The task is to pick, from 12 crystals of two elements, a crystal whose bulk modulus is 188.1 GPa, give or take 6.0 GPa. Each candidate is calculated in turn with PET-OMAD-S, using UPET.

Earlier calculations give us the volume per atom of every candidate. These values are collected in the following table.

```
candidate,volume per atom (Å³)
Ag9Pd5 (P3m1),15.84
MoAs (I4_1md),15.87
SiS2 (P3_221),20.97
AlF3 (ReO3 type),11.80
TaNb (P4/mmm),17.60
GeS (rock salt),19.04
LaPd3 (Cu3Au type),17.60
NbMo (P4/mmm),16.35
PtSi (CsCl type),14.22
Nb2Mo (CdI2 type),16.71
AgI (rock salt),26.81
HfS2 (Fd-3m),22.10
```

When we choose among the candidates, a pattern from earlier results helps. In crystals of two elements, those with a larger volume per atom mostly have a lower bulk modulus.

1. We start with TaNb, whose bulk modulus comes out as 161.2 GPa.
2. Too low, so next comes MoAs with a smaller volume per atom of 15.87 Å³, giving 189.4 GPa.

This lies close enough to 188.1 GPa, so the search ends with this crystal after two runs.